Finding a crystal with a target Young's modulus among crystals of three elements

We look for a crystal among 9 crystals of three elements with a Young's modulus of 64.8 GPa, to within 4.0 GPa. Each candidate is calculated separately, using MACE-MPA-0 in MACE. Earlier calculations have already provided the mean nearest-neighbour distance of these candidates. They are listed here.

| candidate | structure | mean nearest-neighbour distance (Å) |
|---|---|---|
| Sn3Te2S | P-3m1 | 3.08 |
| Al2CuAg | P3m1 | 2.65 |
| BaCuGe3 | Fmm2 | 2.74 |
| K5Sr2Sb3 | I4/mmm | 3.55 |
| Cs2MoCl6 | Fm-3m | 2.73 |
| ThPbBr6 | P-31c | 2.89 |
| TaV4C5 | I4/mmm | 2.05 |
| Al3Cu3Ir2 | P-6m2 | 2.49 |
| Ni6AsP2 | P-6 | 2.30 |

Earlier results for crystals of three elements show that those with a larger mean nearest-neighbour distance mostly have a lower Young's modulus. This guides which candidate to try next.

For the first candidate, Sn3Te2S, the calculation gives 52.3 GPa.

The target lies above this result, so the search continues with ThPbBr6, which has a smaller mean nearest-neighbour distance of 2.89 Å. It yields 18.2 GPa.

Here the rule of thumb fails: the result for ThPbBr6 lies further from the target. The mean nearest-neighbour distance is only part of the picture, and the search continues. Since the value is too low, we pick BaCuGe3, whose mean nearest-neighbour distance is smaller at 2.74 Å. The calculation gives 62.1 GPa.

That settles it after three runs: this crystal is the one we were looking for.